This search aims to identify, among 11 crystals of three elements, one whose minimum direct gap equals 5.19 eV within 0.20 eV. The minimum direct gap of each candidate is computed individually with TPSS in VASP. The underlying structures are those obtained from an earlier relaxation with LDA.

The candidates are listed below together with their mean atomic mass, which is known in advance.

\begin{tabular}{lrr}
\hline
candidate & structure & mean atomic mass (u) \\
\hline
ZrSiO4 & I4\_1md & 30.6 \\
Y3InN4 & Cmmm & 54.7 \\
Cd2IBr3 & P-6m2 & 98.6 \\
HfSi2N4 & Pm & 41.5 \\
HfSiO4 & I4\_1md & 45.1 \\
Ta3VO10 & Pm & 53.8 \\
YAl3O6 & R3 & 26.6 \\
TaGaO4 & P3\_121 & 52.4 \\
InAlN2 & P3m1 & 42.5 \\
Pb2SeS & R3m & 131.4 \\
SrLiSb & Pnma & 72.1 \\
\hline
\end{tabular}

Among crystals of three elements, earlier results indicate that a higher mean atomic mass mostly goes with a smaller minimum direct gap. The search uses this as a guide.

The first calculation concerns Pb2SeS. Its minimum direct gap comes out at 0.20 eV. The result lies below the target. Moving to a lower mean atomic mass, the next candidate is HfSiO4 (45.1 u), which gives 3.52 eV. As the value is too low, a candidate with a lower mean atomic mass is selected, namely YAl3O6, with 26.6 u. Its result is 5.38 eV. This lies within the tolerance, and the crystal is accordingly the one being looked for.